Which of the 14 crystals that contain tin reaches a band gap of 3.47 eV, within 0.10 eV? To answer this, revPBE calculations in Quantum ESPRESSO are run for one candidate at a time. The crystal structures had been relaxed with PBE before these calculations. Known in advance, the mean atomic mass of the candidates is shown below.

```
candidate         mean atomic mass (u)
SiGeSn2 (Pm)                        85
SnPbO3 (P4/mbm)                     75
ZnCdSnO3 (Imm2)                     57
Hf3SnO8 (P-4m2)                     65
Ni3Sn3Sb (Cm)                       93
SnO2 (P3_121)                       50
Ni3Sn3Bi (Cm)                      106
VFe2Sn (Heusler)                    70
Si5SnC6 (Cm)                        28
MgCdSn2O6 (R3)                      47
MgCdSn2O6 (Cm)                      47
Sn3Pb2C5 (C2)                       83
HfSi2SnO8 (P1)                      40
MgSnO3 (C2/m)                       38
```

Among crystals that contain tin, a higher mean atomic mass has mostly gone with a smaller band gap in earlier results. The choice of candidates follows this trend.

Starting with SnPbO3, the calculation gives 1.48 eV.

Since the result is below the target, the next candidate has a lower mean atomic mass. The choice is HfSi2SnO8 (40 u), which gives 3.49 eV.

With this result, the crystal sought has been found.